We want to find the pressure at which BAs (zinc blende) has a lattice parameter a of 4.783 Å, within 0.004 Å. The runs are done with MACE-MPA-0 in MACE. Keep in mind that calculations are available only at 0, 2.5, 5 and 10 GPa, so the answer has to be one of these settings.

A first run at 10 GPa gives 4.726 Å.

So far the result is too low. Recall that pressure usually shortens the lattice parameters. Following that, we try 5 GPa next and obtain 4.763 Å.

A straight line through the last two runs reaches the target at about 2.3 GPa. The nearest available setting is 2.5 GPa, which gives 4.784 Å.

That is close enough to the target of 4.783 Å, and the search ends after three runs.